Which of 11 crystals that contain zinc has a minimum direct gap of 0.41 eV, within 0.07 eV? The minimum direct gap was calculated with PBE+D3(BJ) in CP2K, one candidate at a time. The geometries used here come from an earlier relaxation with PBE, not with the method that produced the tabulated values. The mean atomic mass of every candidate is already known and is listed below.

\begin{tabular}{lr}
\hline
candidate & mean atomic mass (u) \\
\hline
ZnGeO3 (C2/c) & 37.2 \\
MgZn5O6 (P31m) & 37.3 \\
Cs2Zn3SeN2 (P6/mmm) & 71.1 \\
Zn6SeS5 (P3m1) & 52.6 \\
MgZn3O4 (I-42m) & 35.6 \\
ZnSnO3 (R-3) & 46.4 \\
ZnS (R3m) & 48.7 \\
MgZn4CdO6 (Cm) & 41.2 \\
Zn2Al3InO8 (Cm) & 32.5 \\
Mg6ZnSnSe8 (C2/m) & 60.1 \\
MgZnO2 (P3m1) & 30.4 \\
\hline
\end{tabular}

Within crystals that contain zinc, the mean atomic mass and the minimum direct gap have mostly moved in opposite directions in earlier results: a higher mean atomic mass, a smaller minimum direct gap. That helps decide where to look.

Starting with ZnS, the calculated minimum direct gap is 1.99 eV. Above the target, so the search turns to a higher mean atomic mass. For Cs2Zn3SeN2, with a mean atomic mass of 71.1 u, the result is 0.31 eV. Too low, so we looked for a lower mean atomic mass. The choice is Mg6ZnSnSe8, whose mean atomic mass is 60.1 u, and the result is 1.40 eV. After three runs, the search stops without a match. Going by the results so far and the rule that guided the search, the crystal we want should have a mean atomic mass between 60.1 u and 71.1 u, but none of the candidates not yet computed falls in that range. The closest result came from Cs2Zn3SeN2, at 0.31 eV.